Find, with rMS-RPBEl in VASP, the biaxial strain in the (111) plane that gives SiSn (zinc blende) a volume per atom of 28.223 Å³ within 0.070 Å³. The calculations can be run at -0.75, 0, +0.75 and +1.5 % and at no other setting.

The run at −0.75 % comes out at 27.333 Å³. Stretching a crystal usually gives it more volume. With the value too low, the search moves to 0 %, which gives 27.666 Å³. The last two runs, joined by a straight line, point to about +1.25 %. At +1.5 %, the closest available, the result is 28.347 Å³. Between 0 % and +1.5 % the target is crossed. At +0.75 %: 28.005 Å³. No setting meets the tolerance. +0.75 % and +1.5 % are neighbours whose results bracket 28.223 Å³, and the closer one is +1.5 % (28.347 Å³). Linear interpolation puts the target near +1.23 %.

Here are the runs in the order they were carried out.

```
strain (%),volume per atom (Å³)
-0.75,27.333
0,27.666
1.5,28.347
0.75,28.005
```